### Which of the crystals of space group I4_1/amd has the desired band gap?

The aim was to find, among 14 crystals of space group I4_1/amd, a crystal whose band gap is 1.599 eV to within 0.200 eV. Each candidate was calculated separately using HSE06@PBE in GPAW. Structural relaxation was carried out separately, with PBE, prior to these calculations. Each candidate's mean atomic mass, which was available beforehand, is given below.

```
candidate  mean atomic mass (u)
HfSe2                       112
HfO2                         70
TaBO4                        43
TlReS4                       86
CaZnF4                       30
MgZnF4                       28
YPO4                         31
GaAlN2                       31
WPbO4                        76
MgZnO2                       30
YGaN2                        47
LiInO2                       38
ZnCdF4                       42
HfS2                         81
```

For crystals of space group I4_1/amd, previous results indicate that the mean atomic mass and the band gap tend to move in opposite directions: where the mean atomic mass is higher, the band gap is mostly smaller. This informs the order of candidates. The first candidate is WPbO4, with a calculated band gap of 5.063 eV. That is too high, so the next candidate should have a higher mean atomic mass: TlReS4, at 86 u. It gave 1.536 eV. This is the crystal in question, and the search ends after two runs.